Selecting from bismuth-doped crystals by change in volume per atom

Which of 12 bismuth-doped crystals has a change in volume per atom of 1.100 %, within 0.200 %? We answer this one candidate at a time. Each calculation uses MACE-MPA-0 in MACE. Each candidate's distance to the site's neighbours was calculated before. The values are listed here.

```
candidate   crystal structure                      defect  mean distance to neighbours (Å)
ZnSiN2                 Pna2_1  Bi-doped, cell of 32 atoms                            2.177
SiGe3                   P-4m2  Bi-doped, cell of 32 atoms                            2.692
IrRuO4                P-42_1m  Bi-doped, cell of 24 atoms                            2.201
Si3Sn3N8                   Pm  Bi-doped, cell of 28 atoms                            2.189
CdSe              zinc blende  Bi-doped, cell of 32 atoms                            2.894
Si3Ge3N8                   Cc  Bi-doped, cell of 28 atoms                            2.153
Cu2HgSnTe4              I-42m  Bi-doped, cell of 32 atoms                            3.016
SiGe3O8                  Cmmm  Bi-doped, cell of 24 atoms                            2.108
Mg3SeS2                  P3m1  Bi-doped, cell of 24 atoms                            2.754
SrZrO3                   Pnma  Bi-doped, cell of 40 atoms                            2.269
VSiC2                    P3m1  Bi-doped, cell of 48 atoms                            2.273
SiGeO4               P2_12_12  Bi-doped, cell of 24 atoms                            2.134
```

We limit the rule to bismuth-doped crystals. For these, earlier results show that a larger distance to the site's neighbours mostly means a smaller change in volume per atom. The next candidate is chosen accordingly.

1. The search begins with Bi-doped VSiC2. It gives 2.370 %.
2. Too high. The next candidate needs a larger distance to the site's neighbours. We take Bi-doped SiGe3, at 2.692 Å. The result is 2.452 %.
3. This result of Bi-doped SiGe3 runs against the guide. So the distance to the site's neighbours is not the only thing that counts. We go on with the search. As the value is too high, Bi-doped CdSe is calculated next, its distance to the site's neighbours being larger at 2.894 Å. The result is 1.877 %.
4. This is too high. So a crystal with a larger distance to the site's neighbours comes next. That is Bi-doped Cu2HgSnTe4, with a distance to the site's neighbours of 3.016 Å. It gives 1.101 %.

This matches the target of 1.100 %. The crystal sought is found after four runs.